To determine at which biaxial strain in the (0001) plane the minimum direct gap of MgS (wurtzite) comes to 3.30 eV (within 0.02 eV), we performed a series of PBE calculations with GPAW. Runs can be carried out only at -1.6, -0.8, 0, +0.8 and +1.6 %, with no intermediate settings.

The first run, at 0 %, gives 3.39 eV. With the value above the target and only one point available, we added a run at +0.8 %, which yields 3.29 eV. This agrees with the target of 3.30 eV within the tolerance, and the search therefore ends here. Interpolated between the runs, the setting giving precisely 3.30 eV lies at about +0.720 %.